## Finding a target electron affinity among films that contain arsenic

Using PBEsol in Quantum ESPRESSO 7.5, I calculate the electron affinity of 11 films that contain arsenic one by one until one comes to 4.233 eV, within 0.030 eV.

The table below lists the band gap of each candidate, taken from earlier calculations.

```
candidate,crystal structure,film,band gap (eV)
Al2Ga2SbAs3(11-20),R3m,10.2 Å,0.477
CdSnAs2(110),I-42d,4.3 Å,1.057
AlGa2As2N(100),Imm2,3.7 Å,0.378
Al2GaIn3As3P3(010),Cm,18.4 Å,0.998
GaTlAsP(11-20),R3m,6.2 Å,0.403
AlGa4As5(100),I-4,13.5 Å,0.809
GaIn2SbAs2(11-20),P3m1,4.3 Å,1.332
ZnAlAsSe(11-20),R3m,8.0 Å,1.733
GaIn2AsP2(010),Imm2,6.1 Å,0.389
In2SbAs(010),Cm,20.1 Å,0.301
GaAs(110),zinc blende,10.0 Å,0.678
```

Earlier results for films that contain arsenic show that those with a larger band gap mostly have a smaller electron affinity. I use this to choose the next candidate.

Starting with Al2Ga2SbAs3(11-20), I find 4.441 eV.

Too high. The next candidate should have a larger band gap, so I pick AlGa4As5(100) (0.809 eV), which gives 4.110 eV.

The last two results, joined by a straight line, point to a band gap of about 0.686 eV. I pick GaAs(110), the nearest remaining candidate with 0.678 eV, which gives 4.248 eV.

With this result I have found the crystal I was looking for.